We have 9 crystals that contain cobalt and want one whose longitudinal speed of sound is 5.0 km/s, give or take 0.1 km/s. The longitudinal speed of sound is calculated with MACE 0.3.16 at the MACE-MPA-0 level, one crystal at a time.

We can make use of the mean atomic mass, which is known for every candidate and given in this table.

```
candidate  structure  mean atomic mass (u)
Co2PdPt         C2/m                 104.8
Al2CoPt      Heusler                  77.0
In4Co7Au        P2/m                  89.1
Co4WMo3        P-6m2                  88.4
CoNi2Pd          R3m                  70.7
Fe3Co2Ni        P2/m                  57.3
FeCo7           Pmm2                  58.5
Co7W            Pmm2                  74.5
TiNb3Co8       P-4m2                  66.5
```

Earlier results for crystals that contain cobalt show that those with a higher mean atomic mass mostly have a lower longitudinal speed of sound. We use this to guide our choice.

1. We start with TiNb3Co8, whose longitudinal speed of sound comes out as 6.0 km/s.
2. Since the value is too high, we look for a higher mean atomic mass. In4Co7Au has 89.1 u, and its result is 4.4 km/s.
3. The last two results define a straight line that reaches the target at a mean atomic mass of about 80.6 u. Al2CoPt, with 77.0 u, is the closest of the remaining crystals, and it gives 5.0 km/s.

This is close enough, so this crystal is our answer after three runs.